Among 10 crystals that contain titanium, we seek one with a Young's modulus of 196.3 GPa to within 7.0 GPa, calculating the Young's modulus with PET-OMat-S in UPET 0.3.1 for one candidate at a time. Earlier calculations provide the volume per atom for every candidate, as summarised in the following table.

```
candidate,structure,volume per atom (Å³)
TiMoN,Imma,12.146
TiTaSi,P-62m,15.812
TiAlCoPt,Pmmm,13.985
TiSnO4,P-42_1m,11.668
HfTiCN,P4/mmm,11.170
Ti7NiSi8,Pm,14.620
Ti2NbN3,Immm,10.106
Ti2TaAl8W,Imm2,15.768
Ti2VFe3,P-3m1,12.528
TiIn6W,C2/m,21.105
```

Previous results for crystals that contain titanium reveal an inverse correlation: those with a larger volume per atom mostly exhibit a lower Young's modulus. This informs the order of evaluation.

1. For the first candidate, Ti7NiSi8, the calculated Young's modulus is 184.6 GPa.
2. As this falls short of the target, a crystal with a smaller volume per atom is chosen next: TiAlCoPt, with 13.985 Å³, which gives 177.6 GPa.
3. The result for TiAlCoPt moved away from the target, contrary to the rule of thumb, indicating that the volume per atom alone does not determine the outcome. The search therefore continues. With the value too low, a smaller volume per atom is sought, and TiMoN (12.146 Å³) is selected. It returns 241.7 GPa.
4. A straight line through the last two results places the target at a volume per atom of about 13.449 Å³. Of the remaining candidates, Ti2VFe3 (12.528 Å³) comes closest and gives 194.6 GPa.

This crystal therefore meets the criterion of 196.3 GPa, and the search concludes after four runs.